The goal: among 9 films that contain arsenic, find an ionisation energy of 5.06 eV. Within 0.04 eV is fine. The ionisation energy comes from PBE, run in VASP, candidate by candidate.

The table below shows the mean nearest-neighbour distance for each candidate. We have these from earlier calculations.

| candidate | crystal structure | film | mean nearest-neighbour distance (Å) |
|---|---|---|---|
| PdAs2(001) | Pa-3 | 6.1 Å | 2.43 |
| Al3As2P(100) | I-4m2 | 4.0 Å | 2.37 |
| Ga2In3As3P2(11-20) | R3m | 8.4 Å | 2.49 |
| In5As2P2N(11-20) | R3m | 8.3 Å | 2.45 |
| Al4SbAsP2(010) | Cm | 4.1 Å | 2.37 |
| GaInAsN(11-20) | P3m1 | 3.7 Å | 2.10 |
| In3SbAsP(010) | Imm2 | 8.9 Å | 2.65 |
| In3SbAs2(100) | Imm2 | 4.5 Å | 2.67 |
| Ga5Sb4As(100) | Imm2 | 8.7 Å | 2.60 |

Earlier results on films that contain arsenic tell us something. Mean nearest-neighbour distances and ionisation energies mostly move in opposite directions there. A larger mean nearest-neighbour distance points to a lower ionisation energy. That guides the search.

The first run is Ga5Sb4As(100), and it gives 4.60 eV. The value is too low, so we move to a smaller mean nearest-neighbour distance. We take Al3As2P(100) (2.37 Å) and get 5.67 eV. From the last two points, a straight line gives a mean nearest-neighbour distance of roughly 2.50 Å. Ga2In3As3P2(11-20) is closest among the rest, at 2.49 Å. We get 5.07 eV. This crystal fits. The search ends here.